# Biaxial strain in the (001) plane as a control parameter for the volume per atom of TiTaRu2 (P4/mmm)

The biaxial strain in the (001) plane at which the volume per atom of TiTaRu2 (P4/mmm) reaches 15.188 Å³, within 0.010 Å³, was determined from PET-MAD-S 1.6 calculations performed with UPET 0.3.1. No runs are possible at settings other than -1, -0.5, 0, +0.5 and +1 %.

A value of 15.256 Å³ resulted from the initial run at 0 %. The value obtained so far was too high. Since stretching a crystal usually gives it more volume, the search moved to -1 %, which gave 15.122 Å³. A straight line through the last two runs reaches the target at about -0.51 %. The nearest available setting, -0.5 %, gave 15.183 Å³. With this value, the target is reproduced within the tolerance, and the search was terminated.